Crystals that contain tin with a chosen band gap

We search 13 crystals that contain tin for a band gap of 1.56 eV, within 0.09 eV. The calculations use WC in SIESTA. One candidate is done at a time. Structures: relaxed first with r2SCAN, a separate method.

The mean atomic mass is known for all of them. It is listed below.

| candidate | structure | mean atomic mass (u) |
|---|---|---|
| Ti3SnO8 | C2/m | 32.5 |
| MgZnSn2As4 | Aem2 | 78.3 |
| MoSn | P2_13 | 107.3 |
| CuAgHgSnS4 | I-4 | 77.4 |
| Si14GeSn | P-42m | 36.5 |
| SiSn2PbO8 | P2 | 50.1 |
| InCu4Sn2Sb | I4/mmm | 91.0 |
| Ba2ZrSnO6 | P4/mmm | 58.1 |
| Sn9Pb3O16 | C222 | 69.5 |
| HfSiSn2O8 | P2 | 47.7 |
| TiSn3Te8 | R-3m | 118.7 |
| SnO2 | rutile | 50.2 |
| Cu3Sn | Pmmn | 77.3 |

In crystals that contain tin, the band gap is mostly smaller where the mean atomic mass is higher. Earlier results show this, and we use it to choose. First candidate: MgZnSn2As4, giving 0.00 eV. The value falls short. The choice moves to a lower mean atomic mass: Ti3SnO8, at 32.5 u. It gives 1.53 eV. The tolerance is met, so this is the crystal we wanted.